In this example we wanted to know at which biaxial strain in the (001) plane the volume per atom of B2SbAs (P-4m2) reached 16.15 Å³, within 0.04 Å³. We answered this with PBE+D4 calculations in VASP. We restricted ourselves to 0, +1.2, +2.4 and +3.6 %, because no calculations could be carried out at any other setting.

We began with a run at 0 %, which gave 15.62 Å³.

At this point the value was too low. We knew that stretching a crystal usually gives it more volume, so we chose +2.4 % as the next setting, on the side that this pointed to. It gave 16.16 Å³. This result was within the tolerance. At +2.4 %, the value was 16.16 Å³, close enough to 16.15 Å³, after two runs.